Task: pick out, from 11 crystals that contain titanium, one with a shear modulus of 116 GPa (within 3 GPa). The shear modulus comes from PET-OMAD-S runs in UPET 0.3.1, one crystal per run.

We start from known values. Earlier calculations give the formation energy listed here for each candidate.

| candidate | formation energy (eV/atom) |
|---|---|
| TiGe (P6_3/mmc) | −0.1244 |
| Ti5S4 (I4/m) | −1.4259 |
| Hf3Ti2Si3 (P6_3/mcm) | −0.8737 |
| TiNbSi2Ge2 (C2) | −0.5626 |
| Zr3TiSi4 (Pm) | −0.9696 |
| Ti7MoN8 (P2/m) | −1.7571 |
| Zr3Hf2TiN6 (P3m1) | −1.9488 |
| ZrHfTi2MoN5 (Cm) | −1.6145 |
| ZrHfTiN3 (Imm2) | −1.9270 |
| TiMoN (I-4m2) | −0.9754 |
| TiVSi4 (Amm2) | −0.5410 |

Earlier work on crystals that contain titanium helps here. In those crystals, the shear modulus mostly falls as the formation energy rises. So we pick candidates accordingly.

1. The first candidate is ZrHfTiN3. Its shear modulus comes out at 141 GPa.
2. A higher formation energy should bring the value down. So we try ZrHfTi2MoN5, at −1.6145 eV/atom. The result is 117 GPa.

That is the crystal we wanted. It took two runs.